The goal is a volume per atom of 15.3 Å³ for CaCu2Si2 (I4/mmm), with a tolerance of 0.1 Å³, and the setting we vary is the pressure. Each run is an LDA calculation in Quantum ESPRESSO. We can only run the calculation at a fixed set of settings, namely 0, 2, 4, 6 and 8 GPa.

So first we try 4 GPa. That gives 14.7 Å³. The current value is too low. It is known that pressure lowers the volume per atom. Following that, the next setting is 0 GPa, with a result of 15.2 Å³. That meets the target of 15.3 Å³ within the tolerance. The search took two runs in total.